Searching films that contain copper for a wanted electron affinity

Question for this entry: which of the 9 films that contain copper reaches an electron affinity of 4.10 eV (within 0.06 eV)? Each candidate gets its own PBE calculation in GPAW with local orbitals.

Here is the band gap of each candidate, as known from earlier work:

```
candidate	crystal structure	film	band gap (eV)
CuSe2(110)	Pa-3	4.4 Å	0.303
GaCuSeS(11-20)	P3m1	3.9 Å	1.661
InCuSe2(110)	I-42d	6.2 Å	0.889
LiCuH2(110)	I-42d	9.0 Å	1.735
CuCl(11-20)	wurtzite	7.6 Å	1.305
AlCuS2(110)	I-42d	3.8 Å	2.750
InCuO2(11-20)	R-3m	10.1 Å	0.150
CuAgCl2(11-20)	P3m1	5.9 Å	1.415
CuInS2(110)	I-42d	5.9 Å	0.933
```

Previous results for films that contain copper link a larger band gap with a smaller electron affinity in most cases, and I choose the next candidate with that in mind.

For CuAgCl2(11-20), the first candidate, the result is 3.91 eV.

That falls short, so I went to a smaller band gap with CuCl(11-20) (1.305 eV): 3.04 eV.

The result for CuCl(11-20) moved away from the target, against the rule of thumb, so the band gap is not all that counts. To bring the value up I chose CuSe2(110), whose band gap of 0.303 eV is smaller. Its result is 4.88 eV.

Linear estimate: band gap about 0.728 eV. Nearest remaining: InCuSe2(110), 0.889 eV. Result: 4.07 eV.

InCuSe2(110) meets the target with 4.07 eV, after four runs.